We look for the strain along [010] under uniaxial stress that gives Ga2O3 (C2/m) a minimum direct gap of 2.17 eV, within 0.01 eV, using TPSS calculations in VASP 6.6.1. The settings that can be run are 0, +1.2, +2.4 and +3.6 %, and nothing in between.

We start at +1.2 % and obtain 2.22 eV.

At this point the result is too high, but one run cannot show the direction. A second run at 0 % yields 2.28 eV.

From a linear estimate based on the last two runs, the target lies near +2.2 %. The closest setting we can use is +2.4 %, giving 2.17 eV.

That is close enough to 2.17 eV to lie within the tolerance, so the search stops after three runs.

The table below lists every run described above, in the order in which they were made.

```
strain (%),minimum direct gap (eV)
1.2,2.22
0,2.28
2.4,2.17
```